This example asks at which pressure the density of CdS (wurtzite) equals 4.92 g/cm³, to within 0.01 g/cm³. We answer it by calculations in VASP 6.6.1 with PBE+D4. Calculations are available only at the following settings: 0, 1, 2 and 4 GPa.

At 4 GPa, the first calculation gives 5.06 g/cm³. The value so far is too high. Since pressure raises the density, the next setting should lie on the side this indicates, so we try 1 GPa. It gives 4.84 g/cm³. If we draw a straight line through the last two results, it meets the target near 2.1 GPa. We run at 2 GPa, the closest setting available, and obtain 4.92 g/cm³. The search therefore ends after three runs, since the result is within the tolerance.

The runs described above are set out in the next table, in the same order in which they were carried out.

| pressure (GPa) | density (g/cm³) |
|---|---|
| 4 | 5.06 |
| 1 | 4.84 |
| 2 | 4.92 |